## Cs2Pb2I3Cl3 (P-4m2): setting the minimum direct gap by pressure

For Cs2Pb2I3Cl3 (P-4m2), runs with PBEsol in Quantum ESPRESSO search for the pressure that brings the minimum direct gap to 1.324 eV, within 0.020 eV. All crystal structures had been relaxed with PBE before these calculations. At settings other than 0, 1.5, 3 and 6 GPa, no runs can be done.

With 0 GPa as the starting point, the value is 1.806 eV.

With the first run at a limit of the range and its value too high, the remaining choices all lie on one side. The run at 1.5 GPa yields 1.677 eV.

By a linear estimate, the target lies at about 5.6 GPa. Running at the nearest setting, 6 GPa, yields 1.317 eV.

This falls within the tolerance, so the search for 1.324 eV ends with three runs.